Which pressure brings Nb (bcc) to the target Fermi velocity?

Here we search for the pressure at which the Fermi velocity of Nb (bcc) equals 5.904 ×10⁵ m/s to within 0.010 ×10⁵ m/s, using r2SCAN in GPAW. Calculations are only available at the following settings: 0, 1.5, 3 and 6 GPa.

The starting point is 1.5 GPa, with a result of 5.884 ×10⁵ m/s. The value is too low. With a single run we cannot yet tell the direction, so the next run is at 3 GPa, which gives 5.932 ×10⁵ m/s. Between 1.5 GPa and 3 GPa the result crosses the target of 5.904 ×10⁵ m/s, but there is no setting between them to try, and neither result is within the tolerance. The best we have is 1.5 GPa, at 5.884 ×10⁵ m/s. A linear estimate puts the crossing near 2.1 GPa.